The question is this. At which biaxial strain in the (001) plane does the mean nearest-neighbour distance of K2Se (antifluorite) reach 3.2544 Å, within 0.0020 Å? We answer it with calculations using LDA in VASP. Not every setting can be computed. The runs are limited to -1.6, -0.8, 0, +0.8 and +1.6 %.

A first calculation at −0.8 % gives 3.2229 Å. Here the result is too low. Since stretching a crystal usually moves its atoms apart, we can tell where to look rather than guess. The next run uses +0.8 %, and it yields 3.2434 Å.

From the last two points, a straight line predicts the target at roughly +1.66 %. At +1.6 %, the nearest available setting, we get 3.2542 Å. That is close enough to 3.2544 Å, and we can stop here.